**Which of the crystals that contain ruthenium has the wanted formation energy**

Here the question is which of 11 crystals that contain ruthenium gives a formation energy of -1.53 eV/atom. A deviation of 0.08 eV/atom is allowed. The formation energy is calculated candidate by candidate, using PBEsol in the unnamed plane-wave code. The mean nearest-neighbour distance of every candidate is known from earlier calculations. Here they are.

\begin{tabular}{lrr}
\hline
candidate & structure & mean nearest-neighbour distance (Å) \\
\hline
Cu2Ru & CdI2 type & 2.540 \\
BaSrRu2O6 & Amm2 & 2.105 \\
FeNi3PtRu3 & P-4m2 & 2.531 \\
Al3PtRhRu & P4mm & 2.562 \\
Sc3RuC4 & Immm & 1.871 \\
CoPtIrRu & P4mm & 2.591 \\
SrRuO3 & I4/mcm & 2.084 \\
CoNiRu2 & Pmmm & 2.551 \\
ScRuBi2O6 & P4/mmm & 2.122 \\
Al4Co2CuRu & I4/mmm & 2.453 \\
RhRu3 & Cu3Au type & 2.665 \\
\hline
\end{tabular}

The choice is guided by earlier results. In crystals that contain ruthenium, the mean nearest-neighbour distance and the formation energy mostly rise together. A larger mean nearest-neighbour distance points to a higher formation energy.

The search begins with BaSrRu2O6. The formation energy is -1.81 eV/atom. That is too low. So the next crystal should have a larger mean nearest-neighbour distance. The choice is ScRuBi2O6, with a mean nearest-neighbour distance of 2.122 Å. It gives -1.50 eV/atom. That is close enough to -1.53 eV/atom. So this crystal is the answer. It took two runs.